**Searching among crystals of space group Cm for a prescribed mean nearest-neighbour distance**

To identify, among 12 crystals of space group Cm, a crystal with a mean nearest-neighbour distance of 2.50 Å to within 0.03 Å, PET-MAD-S 1.6 calculations in UPET 0.3.1 are carried out for one candidate after another.

The table below gives the mean atomic mass of each candidate, which is known in advance.

| candidate | mean atomic mass (u) |
|---|---|
| Mg3Zn4Cd2Se9 | 70.56 |
| AuHgPbSb2 | 169.66 |
| AlIn3B2P6 | 48.24 |
| ZnAl3Ga4 | 53.15 |
| AlGa3PN3 | 38.64 |
| ZrHf3Si4C8 | 52.20 |
| Cd5Hg3Te8 | 136.54 |
| AlBN2 | 16.45 |
| Ga5SbAs2P2 | 68.22 |
| In3SbAsP | 95.35 |
| Ge2Sb2Te3SeS | 98.07 |
| Zn3HgTe4 | 113.39 |

In earlier results for crystals of space group Cm, the mean atomic masses and mean nearest-neighbour distances have mostly risen together, a higher mean atomic mass usually meaning a larger mean nearest-neighbour distance. The selection follows this pattern. The first candidate is AlGa3PN3, whose mean nearest-neighbour distance comes out at 1.99 Å. The next candidate, In3SbAsP, has a higher mean atomic mass, namely 95.35 u, since the last result was too low. Its value is 2.62 Å. The next candidate, Mg3Zn4Cd2Se9, has a lower mean atomic mass, namely 70.56 u, since the last result was too high. Its value is 2.50 Å. The result agrees with the target of 2.50 Å to within the tolerance, so this crystal is the one required.